Which of 12 crystals that contain gallium has a formation energy of −0.8418 eV/atom, within 0.0200 eV/atom? The formation energy is calculated with PET-OMAD-S in UPET, one candidate at a time.

Each candidate's mean atomic mass is already available. Here they are.

| candidate | structure | mean atomic mass (u) |
|---|---|---|
| Ga3AlN4 | Pm | 37 |
| Ga4P3N | Amm2 | 48 |
| Al2Ga3Sb4N | Imm2 | 76 |
| Y3Ga3In2N8 | Cm | 51 |
| Al4GaIn5Sb10 | Pm | 98 |
| GaInTe3 | P6_3/mmc | 113 |
| Al2GaPN2 | P3m1 | 30 |
| Al4GaAs2P3 | R3m | 42 |
| GaInCdTe4 | I-4 | 115 |
| Ga3Sb2As | I-4m2 | 88 |
| GaIn2N3 | I-4m2 | 57 |
| AlGa4As5 | R3m | 68 |

Earlier results for crystals that contain gallium show that those with a higher mean atomic mass mostly have a higher formation energy, which helps guide the choice.

The first candidate is Al4GaIn5Sb10, with a formation energy of −0.0834 eV/atom. That is too high, so a crystal with a lower mean atomic mass is next: Ga3AlN4, whose mean atomic mass is 37 u. It gives −0.8299 eV/atom. That is a match, which ends the search after two runs.